Calculations with PBE in VASP are used to find the biaxial strain in the (001) plane at which the density of Zr2HfNbO8 (Pmm2) comes to 7.007 g/cm³, within 0.020 g/cm³. Calculations can be run only at the settings 0, +1.2, +2.4 and +3.6 %, so the answer has to be taken from among these values.

The search starts at 0 %, with a result of 7.149 g/cm³.

Here the value is too high, and stretching a crystal usually lowers its density. This points to +1.2 % as the next setting, which yields 7.017 g/cm³. Since this falls within the tolerance, the search is complete after two runs.